Among 9 point defects in crystals that contain vanadium, we calculate the substitution energy of one candidate at a time with PBE in GPAW, looking for one within 0.1 eV of 2.2 eV. The table below collects the distance to the site's neighbours of each candidate, taken from earlier calculations.

| candidate | crystal structure | defect | mean distance to neighbours (Å) |
|---|---|---|---|
| VGaC2 | R3m | Ge-doped, cell of 28 atoms | 2.0136 |
| VCoSi | half-Heusler | As-doped, cell of 24 atoms | 2.3691 |
| ScVSi2S2 | P4mm | Cr-doped, cell of 24 atoms | 2.6005 |
| VB2 | P6/mmm | Fe-doped, cell of 24 atoms | 2.2976 |
| ZrV2 | cubic Laves | Cr-doped, cell of 24 atoms | 2.5019 |
| VCo2Sn | Heusler | Al-doped, cell of 32 atoms | 2.4931 |
| VGe3 | Pm-3n | Al-doped, cell of 32 atoms | 2.9383 |
| TaV4Cr | F-43m | Mo-doped, cell of 24 atoms | 2.9198 |
| V3Al | Pm-3n | Ga-doped, cell of 32 atoms | 2.6965 |

The choice is guided by a pattern seen earlier in point defects in crystals that contain vanadium. Those whose distance to the site's neighbours is larger mostly have a lower substitution energy.

The search begins with Cr-doped ScVSi2S2, giving 1.1 eV. The value lies below the target. A crystal with a smaller distance to the site's neighbours should help, so Fe-doped VB2 (2.2976 Å) is next, giving 2.3 eV. That matches the target of 2.2 eV, so this crystal is the one the search was after.